Calculations with PBE in CP2K 2026.2 are used to find the pressure at which the lattice parameter a of HfPbO3 (cubic perovskite) equals 4.08 Å within 0.01 Å. The choice is limited to 0, 4, 8 and 16 GPa, since calculations are possible at these settings and at no others.

First, 0 GPa: the run gives 4.14 Å.

It is known that pressure usually shortens the lattice parameters. Because the current value is too high, the next run used 8 GPa and obtained 4.08 Å.

Since the result is within the tolerance, the search ends.